Steering the strain normal to the plane of AlBP2 (P3m1) with the biaxial strain in the (0001) plane

This search looks for the biaxial strain in the (0001) plane that gives AlBP2 (P3m1) a strain normal to the plane of 0.28 %, within 0.06 %. Each run is a calculation with PBEsol in VASP 6.6.1. The calculations could be run only at -2, -1, +1 and +2 %.

We start at +2 %. The result is -0.62 %.

The result is too low. Basic physics says that a crystal that is stretched in a plane usually gets thinner across it. This makes -1 % the sensible next setting. It returns 0.31 %.

The value falls within the tolerance. With two runs, the search is complete.

Interpolation between the runs suggests that -0.90 % would give exactly 0.28 %.